### Finding the pressure that gives Zr3HfO8 (Amm2) the wanted lattice parameter c

To find the pressure that brings the lattice parameter c of Zr3HfO8 (Amm2) to 10.1921 Å, within a tolerance of 0.0200 Å, a sequence of PET-MAD-S 1.6 calculations was run with UPET. Only the settings 0, 5, 10 and 15 GPa are accessible to the calculations, which restricts the comparison to these points.

The first run, at 0 GPa, gives 10.4580 Å.

The result so far was too high, and since pressure usually shortens the lattice parameters, the next run used 10 GPa, which gave 10.2058 Å.

The result is therefore close enough to the target, and the search concluded after two runs.